Selection from crystals of two elements on the basis of volume per atom

The aim was to find which of 12 crystals of two elements has a volume per atom of 25.27 Å³ to within 0.70 Å³. Candidates were calculated one after another with VASP at the PBE level.

Values of the mean atomic mass, available for all candidates beforehand, are collected below.

```
candidate,structure,mean atomic mass (u)
ZnIn,rock salt,90
Ti2Si3,Pn-3m,36
Sb3Se,Cu3Au type,111
Be4C,I422,10
MgH2,fluorite,9
Si2C3,P-3m1,18
Si4C,P6_3/mmc,25
TaO5,P6/mmm,43
Zn5O3,P-6m2,47
CsAg2,P1,116
Sc4Si,Pm-3m,42
C4N,Cmmm,12
```

Candidates were selected with the help of earlier results for crystals of two elements, which show that a higher mean atomic mass mostly coincides with a larger volume per atom.

1. For TaO5, the first candidate, the volume per atom was calculated as 10.13 Å³.
2. The value being below the target, the next candidate was Sb3Se, which has a higher mean atomic mass (111 u). It gave 25.69 Å³.

Since this result lies within the tolerance, the search was concluded with this crystal.